At what share of Sc replaced by Ga does the volume per atom of ScAlN2 (R-3m) reach 9.119 Å³, within 0.050 Å³? Calculations with PBE in VASP answer this question. Only the settings 0, 25, 50, 75 and 100 % can be computed.

At 75 %, the calculation yields 9.335 Å³. The result lies above the target. A single run cannot reveal the trend, so the next run is at 25 %. The value there is 9.790 Å³.

A straight line through the last two runs reaches the target at about 99 %. The nearest available setting is 100 %, and it gives 9.089 Å³. With this result the target is met within the tolerance. In total the search took three runs.